Among 12 crystals that contain aluminium, is there one whose formation energy comes to -0.351 eV/atom, within 0.030 eV/atom? The formation energy of each candidate is worked out in turn, using PBEsol in VASP 6.6.1.

Each candidate comes with a known mean atomic mass, listed here:

| candidate | mean atomic mass (u) |
|---|---|
| AlGa2SbN4 (P-42m) | 43 |
| Al3Ga4BAs4N4 (P3m1) | 45 |
| Al2Co2Cu (P3m1) | 47 |
| AlCo2Ag3 (P2/m) | 78 |
| AlB3Sb4 (P-43m) | 68 |
| MnAl2RePb2 (P-4m2) | 118 |
| Al2BiSb (Pm) | 96 |
| Al5As2P2N (R3m) | 36 |
| Al4Ag3 (Amm2) | 62 |
| AlIn2N3 (Cmc2_1) | 50 |
| NbAlTlAs2 (P-4m2) | 95 |
| PrMg2Al2 (P4/nmm) | 49 |

The choice is guided by what earlier results show for crystals that contain aluminium: those with a higher mean atomic mass mostly also have a higher formation energy.

For Al4Ag3, the first crystal calculated, the formation energy is -0.012 eV/atom. Too high, so we turn to a lower mean atomic mass, choosing Al5As2P2N (36 u), which gives -0.467 eV/atom. From the last two results, the linear estimate is a mean atomic mass of about 43 u. AlGa2SbN4 comes nearest among those not yet tried, with 43 u, and gives -0.279 eV/atom. That brings the search to a close, empty-handed. Both the rule used to pick candidates and the results in hand indicate that the crystal sought would have a mean atomic mass in the range from 36 u to 43 u. There is, though, no candidate yet to be tried within that range. Across all three runs, the nearest figure was -0.279 eV/atom, for AlGa2SbN4.